We looked for a crystal with an ionisation energy of 5.19 eV, within 0.10 eV, among 11 films with (10-10) faces that contain nitrogen. Each candidate was calculated in turn with r2SCAN in the unnamed code. Values of the mean nearest-neighbour distance, known for each candidate from earlier work, are given in the table below.

| candidate | crystal structure | film | mean nearest-neighbour distance (Å) |
|---|---|---|---|
| InN(10-10) | wurtzite | 12.4 Å | 2.1122 |
| Al5GaN6(10-10) | P31m | 9.4 Å | 1.8422 |
| Sc2InN3(10-10) | P-3m1 | 5.6 Å | 2.0259 |
| BN(10-10) | wurtzite | 11.0 Å | 1.5084 |
| Mg3N2(10-10) | P6_3/mmc | 9.0 Å | 2.0431 |
| In6PN5(10-10) | P31m | 16.4 Å | 2.1659 |
| GaIn5N6(10-10) | P31m | 15.6 Å | 2.0553 |
| AlN(10-10) | wurtzite | 10.8 Å | 1.8343 |
| AcN(10-10) | wurtzite | 11.0 Å | 2.4313 |
| CdCN2(10-10) | R-3m | 6.1 Å | 1.4509 |
| Al3GaIn2N6(10-10) | – | 9 Å, In at the surface | 1.9285 |

In choosing among the candidates, use was made of earlier results for films with (10-10) faces that contain nitrogen: those with a larger mean nearest-neighbour distance had mostly shown a lower ionisation energy.

A first calculation, for BN(10-10), gave an ionisation energy of 6.63 eV.

Since the result was too high, the search moved to Al5GaN6(10-10), a crystal with a larger mean nearest-neighbour distance of 1.8422 Å. Its value was 6.00 eV.

A linear estimate from the last two results placed the target near a mean nearest-neighbour distance of 2.2714 Å. The closest remaining candidate was In6PN5(10-10), with 2.1659 Å, which gave 5.07 eV.

A straight line through the last two results put the target at a mean nearest-neighbour distance of about 2.1241 Å. Of the candidates left, InN(10-10) came nearest, at 2.1122 Å, and it gave 5.22 eV.

It was thus the crystal that had been looked for, with a result matching the target of 5.19 eV.